Matching a wanted electron affinity within films that contain oxygen

Which of these 11 films that contain oxygen comes to an electron affinity of 6.5 eV, within 0.1 eV? Each is calculated in turn with PBE+D3(BJ) using GPAW. Each crystal structure had been relaxed with PBE beforehand. Previous calculations supply the following values of band gap:

| candidate | crystal structure | film | band gap (eV) |
|---|---|---|---|
| Si2SeO3(0001) | – | 7 Å, Se at the surface | 2.484 |
| SiGeN2O(010) | Cc | 11.4 Å | 2.383 |
| Be3Se2O(11-20) | – | 11 Å, O at the surface | 3.167 |
| Ga2O3(0001) | R-3c | 9.1 Å | 2.633 |
| Al2O3(100) | C2/m | 5.8 Å | 4.215 |
| BAsO4(100) | I-4 | 6.9 Å | 3.340 |
| SnSiO4(010) | Cmmm | 6.5 Å | 1.528 |
| GeSnO4(010) | P2_12_12 | 5.1 Å | 0.743 |
| SiGeO4(110) | C222_1 | 5.1 Å | 4.221 |
| AlGaO3(100) | C2/m | 11.8 Å | 3.005 |
| Ge3SeO5(001) | – | 11 Å, Se at the surface | 1.247 |

The choice of candidate follows a pattern seen earlier for films that contain oxygen. Where the band gap is larger, the electron affinity is mostly smaller.

Starting with SnSiO4(010), we obtain an electron affinity of 5.9 eV.

To raise the result, we choose Ge3SeO5(001), whose band gap of 1.247 eV is smaller. The calculation gives 5.1 eV.

The result for Ge3SeO5(001) moved away from the target, against the rule of thumb. So the band gap is not all that counts, and the search continues. Since the value falls short of the target, GeSnO4(010) follows, with a smaller band gap of 0.743 eV. It yields 6.5 eV.

The search stops here, since this crystal meets the requirement. It took three runs.